For AlSb (zinc blende), we seek the biaxial strain in the (111) plane at which the minimum direct gap comes to 0.8 eV within 0.1 eV, using PBEsol calculations in VASP. Calculations are available only at 0, +1.5, +3 and +4.5 %, so the answer must be chosen from these settings.

Starting at 0 % gives 1.4 eV. The opening run, at the outermost setting, returned a value that is too high. The remaining candidates all lie on one side of it, so +1.5 % follows, with a result of 1.2 eV. A linear estimate from the last two results puts the target at about +4.5 %, so the run is made at +4.5 %, the closest setting available, and gives 0.6 eV. A straight line through the last two runs reaches the target near +3.5 %. The nearest available setting, +3 %, gives 0.9 eV. With this result inside the tolerance, the search stops.